Among 15 crystals that contain indium, one with a maximum atomic spin moment of 4.4 μB, within 0.2 μB, was sought. Candidates were calculated one after another with PBE+U in VASP 6.6.1. The table below records the volume per atom of each candidate, taken from earlier calculations.

```
candidate	volume per atom (Å³)
Zn2InFeO5 (P6_3/mmc)	12.45
EuIn2Ni9 (P4/mbm)	13.98
EuIn3Pd3 (Pmmn)	22.23
MnInCu2F7 (Imma)	14.54
Ba2GdInTl10 (Immm)	32.39
EuInCu5 (R-3m)	16.73
Sr2InFeO5 (Ima2)	14.66
Ba2MnInF9 (P2_1)	17.01
GdMg8In4 (C2/m)	23.86
CrIn2O3 (Pnma)	14.10
Cr4InTlO9 (C2/m)	12.01
Gd3In2Cu5Se8 (Cm)	23.20
InNiHgO4 (Imma)	13.31
Mn4In2O9 (C2/m)	12.58
InTlCo6O8 (I4/m)	13.05
```

Earlier results for crystals that contain indium showed that those with a larger volume per atom mostly had a larger maximum atomic spin moment. This trend guided the choice of candidates. The first calculation, for Gd3In2Cu5Se8, returned 6.9 μB. The result lay above the target. The next candidate, Sr2InFeO5, had a smaller volume per atom (14.66 Å³) and gave 4.2 μB. This crystal met the target, so the search stopped here.